Selecting among crystals of three elements by their minimum optical phonon frequency

Which of 13 crystals of three elements has a minimum optical phonon frequency of 101.2 cm⁻¹, within 5.0 cm⁻¹? The minimum optical phonon frequency was calculated for one candidate at a time with PBEsol in Quantum ESPRESSO.

For each candidate, the bulk modulus has already been calculated. These values are collected below.

```
candidate  structure  bulk modulus (GPa)
Sr2HgN2       I4/mmm                  69
ZrGeO4        I4_1/a                 224
MgHgS2         P-4m2                  58
CaZn3O4         R-3m                 165
CaCO3           R-3c                  81
BaHgO2          R-3m                  52
Zn2TeSe         P3m1                  57
TiNiSi         P-62m                 188
AlBP2          P-4m2                 116
MgZnAg2      Heusler                  93
Y2C3N6          C2/m                 109
Hf3CdN4        Pm-3m                 257
LiGa2Rh      Heusler                 124
```

Earlier results for crystals of three elements show that those with a higher bulk modulus mostly have a higher minimum optical phonon frequency. This tendency guides the choice of the next candidate. The first candidate is LiGa2Rh, whose minimum optical phonon frequency comes out as 165.9 cm⁻¹. The next candidate is Zn2TeSe, selected for its lower bulk modulus of 57 GPa, since the previous value was too high. Its result is 43.3 cm⁻¹. Linear estimate from the last two results: a bulk modulus of about 89 GPa. The closest remaining candidate is MgZnAg2, at 93 GPa. It gives 100.8 cm⁻¹. This crystal meets the target within the tolerance and is the one sought.